### Finding the biaxial strain in the (10-10) plane at which MoSiC2 (R3m) reaches the wanted in-plane stress

To see where the in-plane stress of MoSiC2 (R3m) comes to 4.6 GPa within 0.9 GPa, I varied the biaxial strain in the (10-10) plane and calculated each case with PBE in CP2K. I can't choose the setting freely. The runs can be done at -2.4, -1.2, +1.2 and +2.4 % and at no other values.

The first calculation was at -1.2 %. It came out at -4.9 GPa. The last result was too low, and since more stretching needs more tensile stress, +1.2 % was the sensible next setting. That run gave 4.8 GPa. With 4.8 GPa at +1.2 %, the target of 4.6 GPa is met. Altogether that was two runs. Interpolating between the runs, exactly 4.6 GPa would be reached at about +1.15 %.